**Finding the crystal among crystals of three elements with the wanted minimum direct gap**

The task is to pick out, from 8 crystals of three elements, one with a minimum direct gap of 3.053 eV within 0.200 eV. The candidates are calculated singly with HSE06 in VASP. We already have the mean nearest-neighbour distance for all candidates from earlier work, as follows.

<table>
<tr><th>candidate</th><th>structure</th><th>mean nearest-neighbour distance (Å)</th></tr>
<tr><td>ScAlO3</td><td>R-3c</td><td>1.91</td></tr>
<tr><td>ZnHgS2</td><td>R3m</td><td>2.40</td></tr>
<tr><td>InPF6</td><td>R-3</td><td>1.80</td></tr>
<tr><td>Ga4As3P</td><td>P-43m</td><td>2.41</td></tr>
<tr><td>TiSiO4</td><td>I-4m2</td><td>1.79</td></tr>
<tr><td>HfPb2Se4</td><td>I4/mmm</td><td>2.67</td></tr>
<tr><td>SrHfO3</td><td>R-3c</td><td>2.16</td></tr>
<tr><td>KTaO2</td><td>P6_3/mmc</td><td>2.27</td></tr>
</table>

For crystals of three elements, past results suggest that a smaller minimum direct gap usually comes with a larger mean nearest-neighbour distance. We pick candidates with that in mind.

The first candidate is SrHfO3, and it gives 5.808 eV. To bring the value down to the target, we chose a crystal with a larger mean nearest-neighbour distance, namely HfPb2Se4 at 2.67 Å. The result is 0.874 eV. Drawing a straight line through the two latest results, the target should sit at a mean nearest-neighbour distance of roughly 2.44 Å. Among those left, Ga4As3P is nearest at 2.41 Å. Its result is 1.652 eV. To bring the value up to the target, we chose a crystal with a smaller mean nearest-neighbour distance, namely KTaO2 at 2.27 Å. The result is 1.950 eV. Here is where things stand: no remaining candidate has a mean nearest-neighbour distance between 2.16 Å and 2.27 Å, which is the window the results and the search rule point to. The nearest value we found was 1.950 eV, for KTaO2. That closes the search.